Find the thickness of a film with (110) faces for which the minimum direct gap of BN (zinc blende) equals 2.67 eV, within 0.06 eV. The calculations use PBE and run in GPAW 26.7.0. Only the following settings can be computed: 3.8, 6.4, 9 and 11.5 Å.

We start at 6.4 Å. The result is 2.57 eV. Too low. With one point we cannot tell which way to move. So we try 11.5 Å. The result is 2.94 eV. The target lies between the results at 6.4 Å and 11.5 Å. So the next run is at 9 Å, between the two. It gives 2.71 eV. The target of 2.67 eV is reached within the tolerance. The search ends after three runs.